Selecting by maximum zone-centre phonon frequency without LO shift among crystals of three elements

My question here is which of 12 crystals of three elements reaches a maximum zone-centre phonon frequency without LO shift of 427 cm⁻¹, with a tolerance of 20 cm⁻¹. I answered it by calculating candidates one after another with PBE+D3(BJ) in GPAW.

From earlier calculations, the mean nearest-neighbour distance of each candidate is already known. I list these values in the following table.

```
candidate,structure,mean nearest-neighbour distance (Å)
ZrSeS,C2/m,2.585
SiSeS,P3m1,2.375
Ga2TeSe,P-6m2,2.517
Na5PH2,P4/mmm,2.410
NbBr2Cl2,Cm,2.440
MgHgBr4,P-4m2,2.592
Zr2Se3S,P3m1,2.638
Ga4Te3S,P3m1,2.527
SiPbAs2,R3m,2.458
AsPTe3,C2/m,2.683
Al3AsP2,I-4m2,2.384
GaBP2,P3m1,2.079
```

My choice is guided by earlier results for crystals of three elements, in which those with a larger mean nearest-neighbour distance mostly show a lower maximum zone-centre phonon frequency without LO shift.

1. For GaBP2, the first candidate, I obtain 712 cm⁻¹.
2. As the value is too high, I went on to SiSeS, whose mean nearest-neighbour distance of 2.375 Å is larger. The calculation gives 517 cm⁻¹.
3. From the last two results, a linear estimate gives a mean nearest-neighbour distance of about 2.512 Å for the target. The candidate left with the closest mean nearest-neighbour distance is Ga2TeSe (2.517 Å), and it gives 297 cm⁻¹.
4. A straight line through the last two results puts the target at a mean nearest-neighbour distance of about 2.433 Å. Of the remaining candidates, NbBr2Cl2 comes nearest, at 2.440 Å, and it gives 367 cm⁻¹.
5. On a linear estimate, the target corresponds to a mean nearest-neighbour distance of about 2.374 Å. Among the candidates not yet tried, Al3AsP2 is closest with 2.384 Å. Its result is 445 cm⁻¹.

This crystal is the one sought, and five runs were enough to find it.